At which pressure does the mean nearest-neighbour distance of Ba2NbSnO6 (P4/mmm) equal 2.183 Å, within 0.002 Å? PBEsol calculations in SIESTA 5.4.2 are used to answer this. Runs are available at 0, 5, 10 and 15 GPa and at no intermediate or further settings.

Starting at 0 GPa, the calculated value is 2.214 Å.

Because pressure usually brings the atoms closer together, a value that is too high indicates which side to search. The next setting was 10 GPa, and the result was 2.183 Å. This is sufficiently close to the target of 2.183 Å, so the search ends after two runs.